Calculations with vdW-DF-C09 in SIESTA are used to find the pressure at which AuO2F6 (P-1) attains a lattice parameter c of 4.89 Å, to within 0.01 Å. Runs can be carried out at 0, 1.5, 3 and 4.5 GPa, and at no other setting.

The opening run is made at 0 GPa and gives 5.04 Å. Physical reasoning fixes the next step. The present value is too high, and pressure usually shortens the lattice parameters, so the search continues with 3 GPa, giving 4.89 Å. This value lies within the tolerance of the target, so the search stops here.